I looked for the biaxial strain in the (0001) plane at which the mean nearest-neighbour distance of As (R-3m) comes to 2.5265 Å, within 0.0020 Å, using PET-OMat-S+D3(BJ) in UPET 0.3.1. The available settings for runs are -1.2, 0, +1.2 and +2.4 %, and no others.

The first setting is 0 %. The result is 2.5383 Å. The value so far is too high. Since stretching a crystal usually moves its atoms apart, the next run was −1.2 %, which gave 2.5269 Å. That is close enough to 2.5265 Å, so no further runs are needed.